A target density among crystals that contain vanadium

This search looks for a crystal with a density of 6.4 g/cm³, within 0.1 g/cm³, among 10 crystals that contain vanadium. The density is calculated with PET-OMat-S in UPET, one candidate at a time.

The following table lists the mean atomic mass of the candidates, which is already known.

```
candidate      structure  mean atomic mass (u)
V3MnFe4Co4Si4      P-43m                  48.7
V3Ga3N8              P-6                  33.9
Ti3V3Tl2C2         P-4m2                  72.9
TiVMnNi             P4mm                  53.1
Sr2VO4            I4/mmm                  41.5
ZrV2IrSi4             Pm                  62.2
TaVO4            P-42_1m                  49.3
TiVO3                R-3                  29.4
VBiSe4                Cm                  96.0
V3Mn3Sn2           P-6m2                  69.4
```

In earlier results for crystals that contain vanadium, the mean atomic mass and the density mostly rise together. Candidates with a higher mean atomic mass are therefore expected to have a higher density. This guides the choice. V3Mn3Sn2 is calculated first. It gives 7.9 g/cm³. This result is too high. The next candidate therefore has a lower mean atomic mass. It is V3MnFe4Co4Si4, with a mean atomic mass of 48.7 u. Its result is 7.2 g/cm³. The value is too high. Sr2VO4 is calculated next, because its mean atomic mass of 41.5 u is lower. The result is 5.0 g/cm³. The interval for the wanted mean atomic mass is now bounded by 41.5 u and 48.7 u. This interval follows from the results so far and the search rule. No untried candidate lies inside it, so the search ends here. In total, three runs were made. The nearest value came from V3MnFe4Co4Si4, at 7.2 g/cm³.